## Cs2ZrI6 (Fm-3m): search over biaxial strain in the (001) plane for a target in-plane stress

Calculations with PBEsol in VASP were used to find the biaxial strain in the (001) plane that brought the in-plane stress of Cs2ZrI6 (Fm-3m) to 0.12 GPa, within 0.03 GPa. We could run the calculations at -1.6, -0.8, +0.8 and +1.6 %, and at no other settings.

The first run, at +1.6 %, gave 0.21 GPa. The value so far was too high. Since more stretching needs more tensile stress, the next run used -0.8 %, on the side this pointed to, and gave -0.14 GPa. Fitting a straight line to the last two runs gave about +0.98 %. The closest setting on hand, +0.8 %, was run next and gave 0.12 GPa. With 0.12 GPa at +0.8 %, the target was met. Search complete after three runs.